**Which of the crystals that contain aluminium has the effective electron mass we want**

You wanted to know which of the 13 crystals that contain aluminium has an effective electron mass of 0.178 mₑ, within 0.020 mₑ. Since the effective electron mass has to be calculated for one candidate at a time, I ran them one after another with PBE in CP2K 2026.2.

From earlier calculations, the band gap of each candidate is already known, as the table below shows.

| candidate | structure | band gap (eV) |
|---|---|---|
| LuScAl2O6 | P2_1/c | 2.98 |
| LaLuAl2O6 | I-42m | 3.82 |
| CsAlSO | Imma | 2.89 |
| ScAl3N4 | P-43m | 3.25 |
| LaYAl2O6 | P-3m1 | 3.41 |
| ScAlIn2N4 | Cmmm | 0.76 |
| YAlGa2N4 | Pm | 1.63 |
| ScAlCu2O4 | P2/m | 1.83 |
| AlBiO3 | I4/mcm | 1.32 |
| Y2AlInO6 | R3 | 3.30 |
| YAlGaN3 | Imm2 | 1.36 |
| AlIn2AsP2 | Imm2 | 0.82 |
| Ca2Al7GaO14 | P1 | 3.71 |

In earlier results for crystals that contain aluminium, the ones with a larger band gap mostly have a larger effective electron mass too, so I picked candidates with that in mind.

1. The first candidate was Ca2Al7GaO14, with an effective electron mass of 0.428 mₑ.
2. Being too high, the result pointed to a crystal with a smaller band gap. That was ScAlCu2O4, at 1.83 eV, with a result of 0.684 mₑ.
3. The result for ScAlCu2O4 moved away from the target, against the rule of thumb, so the band gap is clearly not all that counts. I carried on with the search from there. Since the result was above the target, I moved to AlIn2AsP2, with a smaller band gap of 0.82 eV, and got 0.066 mₑ.
4. To bring the value up, the next candidate needed a larger band gap, so I took YAlGaN3 (1.36 eV), which gave 0.179 mₑ.

This is therefore the crystal the search was meant to find, reached after four runs.